Finding the strain along [001] under uniaxial stress that gives CsSnI3 (cubic perovskite) a chosen volume per atom

Our target is a volume per atom of 50.978 Å³ for CsSnI3 (cubic perovskite), within 0.060 Å³. We vary the strain along [001] under uniaxial stress and calculate each setting with PBE in CP2K. We restrict the search to -1.6, -0.8, 0, +0.8 and +1.6 %, since these are the only settings at which a run is possible.

The first run, at 0 %, gives 50.702 Å³. The last value is too low, and stretching a crystal usually gives it more volume. So we step to +0.8 %, where the calculation returns 51.007 Å³.

The result matches 50.978 Å³ within the tolerance, which ends the search. Between the runs, an interpolation places exactly 50.978 Å³ at about +0.724 %.